Question: at which biaxial strain in the (001) plane does the mean nearest-neighbour distance of In4P3N (P-43m) reach 2.365 Å, within 0.001 Å? Answered with MACE-MPA-0 calculations in MACE. The available settings are -1.6, -0.8, 0, +0.8 and +1.6 %, and no runs can be made at other values.

First run at 0 %: 2.371 Å. The value so far is too high. Since stretching a crystal usually moves its atoms apart, the next setting is -1.6 %, which gives 2.359 Å.

Drawing a straight line through the last two results gives about -0.80 %. -0.8 % is the nearest setting and yields 2.365 Å. This is within the tolerance, so the search ends.